Searching crystals that contain nitrogen for a crystal with the band gap I need

Among 12 crystals that contain nitrogen, I looked for one with a band gap of 6.0 eV (within 0.1 eV), calculating the candidates one after another with G0W0@PBE in VASP. The geometries used here come from an earlier relaxation with PBEsol.

The mean atomic mass, known beforehand for all candidates, is given in the table below.

```
candidate    structure  mean atomic mass (u)
MoN2          P6_3/mmc                 41.32
YInN2             P3m1                 57.94
Y2AlBN4             Pm                 33.95
TaNb3N4             C2                 64.46
GaAlN2          Pmc2_1                 31.18
Li4NCl            R-3m                 12.87
GaN          NiAs type                 41.87
ScGaInN3          Imm2                 45.25
Sc3GaN4           Pmmm                 32.58
BN         zinc blende                 12.41
B3P2N             Imm2                 18.06
AgNO3             R-3c                 33.97
```

Since earlier results for crystals that contain nitrogen show that a higher mean atomic mass mostly comes with a smaller band gap, that relation is used to decide which candidate to try.

The search begins with GaN, for which the band gap is 2.1 eV.

Being too low, this calls for a candidate with a mean atomic mass that is lower. Li4NCl, at 12.87 u, gives 3.0 eV.

That is too low, so the next candidate should have a mean atomic mass that is lower: BN, with 12.41 u. It gives 6.0 eV.

This crystal fits the requirement, so no further candidates need to be checked.